I looked for the biaxial strain in the (0001) plane that brings the volume per atom of Al4GaInN6 (P3m1) to 11.633 Å³, within 0.020 Å³, using PBEsol in VASP. The calculations can only be done at -0.75, 0, +0.75 and +1.5 %. Any answer has to come from that set.

At 0 %, the first calculation comes out at 11.399 Å³. As the value is too low and stretching a crystal usually gives it more volume, the search shifts to +0.75 %. That run gave 11.522 Å³. From the last two runs, a linear estimate gives about +1.43 %. The next run is at +1.5 %, the closest setting available, and it gives 11.644 Å³. Good enough, as it's inside the tolerance, and the search ends there.